# Screening of crystals that contain nitrogen for a chosen band gap

Among 9 crystals that contain nitrogen, I searched for one whose band gap is 1.257 eV to within 0.200 eV. Each candidate was calculated separately with B3PW91 in VASP 6.6.1. The crystal structures were relaxed beforehand with r2SCAN. For every candidate, the mean atomic mass was known beforehand. It is listed below.

| candidate | structure | mean atomic mass (u) |
|---|---|---|
| Cd2SiGeN4 | I-4 | 47.70 |
| Ba2SiGeN4 | I-4 | 53.93 |
| Ca2SiGeN4 | I-4 | 29.61 |
| In3As2N | Cmc2_1 | 84.72 |
| Mg2SiGeN4 | I-4 | 25.67 |
| ZnInNO | Pmc2_1 | 52.55 |
| GaIn5N6 | P3m1 | 60.66 |
| SiGe5N8 | R-3m | 35.95 |
| HfGe5N8 | R-3m | 46.69 |

I guide the choice by a trend seen in earlier results for crystals that contain nitrogen: those with a higher mean atomic mass mostly have a smaller band gap. Starting candidate: Ba2SiGeN4, result 3.917 eV. The result is above the target. Next came In3As2N, with a higher mean atomic mass of 84.72 u, which gave 0.589 eV. The result is below the target. Next came GaIn5N6, with a lower mean atomic mass of 60.66 u, which gave 1.192 eV. That matches the target of 1.257 eV within the tolerance, so this is the crystal I was after.